## Finding the strain along [11-20] under uniaxial stress that gives Ge (P6_3/mmc) a desired density

To find out which strain along [11-20] under uniaxial stress gives Ge (P6_3/mmc) a density of 5.206 g/cm³, within 0.004 g/cm³, we carry out a series of PET-OMAD-S calculations in UPET 0.3.1. Calculations are available only at the following settings: 0, +1, +2 and +3 %.

We begin at 0 % and obtain 5.297 g/cm³.

With the result too high, we can rely on a simple physical fact: stretching a crystal usually lowers its density. The setting that this suggests next is +1 %, and it gives 5.266 g/cm³.

From a linear estimate based on the last two runs, the target should be reached near +2.9 %. The closest setting we can use is +3 %, and it yields 5.208 g/cm³.

With that, the target is met within the tolerance, and the search ends.